Finding the strain along [001] under uniaxial stress that gives Fe (I4/mmm) its desired maximum atomic spin moment

At which strain along [001] under uniaxial stress does the maximum atomic spin moment of Fe (I4/mmm) reach 1.677 μB, within 0.009 μB? Calculations with PBE in FLEUR MaX-R8.1 are used to answer this question. Within this study, a crystal can be computed at -1.2, 0, +1.2 and +2.4 % only.

At 0 %, the starting point, the calculation returns 1.563 μB. Too low, then, though one run cannot tell which way to adjust. A second run at +2.4 % produces 1.679 μB. The search is complete after two runs: at +2.4 % the value is 1.679 μB, within the tolerance.